Calculations with MACE-MPA-0 in MACE serve to find the share of Pt replaced by Ni that brings the lattice parameter c of Pt2Si (P-62m) to 3.50 Å, to within 0.05 Å. Calculations are available only at 0, 33.3, 50 and 100 %, so the answer must be chosen from these settings.

In the first run, at 0 %, the value obtained is 3.66 Å.

The value from the first run, made at a limiting setting, exceeds the target. The search therefore continues on the only side left, where 50 % gives 3.31 Å.

A straight line through the last two runs reaches the target near 23 %. The nearest available setting, 33.3 %, gives 3.53 Å.

The target of 3.50 Å is thereby reached within the tolerance, after three runs in total.